Here is a search problem. For W3MoSe6S2 (Pm), at which strain along [010] under uniaxial stress does the volume per atom come to 19.469 Å³ within 0.040 Å³? The runs use PBE+D3(BJ) in GPAW. The available settings are limited to 0, +1.5, +3 and +4.5 %.

The first run, at +3 %, gives 19.542 Å³. With the result too high, we use a piece of physics: stretching a crystal usually gives it more volume. That puts the next setting at +1.5 %, and the calculation gives 19.364 Å³. The search ends without a match. The target of 19.469 Å³ falls between +1.5 % and +3 %, two neighbouring settings, and neither is close enough. The better of them is +3 %, at 19.542 Å³. A straight line between their results crosses the target at about +2.4 %.